Band gap of PbS (P6_3mc) and the biaxial strain in the (0001) plane required for a given value

The band gap of PbS (P6_3mc) is to be brought to 1.003 eV, within 0.010 eV, by adjusting the biaxial strain in the (0001) plane. Each run is a GLLB-SC calculation in GPAW. Structural relaxation had been carried out earlier with r2SCAN+rVV10. The available runs are limited to the settings -2, -1, 0, +1 and +2 %.

A first run at 0 % gives 1.072 eV. The value exceeds the target. As one run does not reveal the direction, +1 % is tried next, giving 1.008 eV. That result lies within the tolerance, and the search is complete.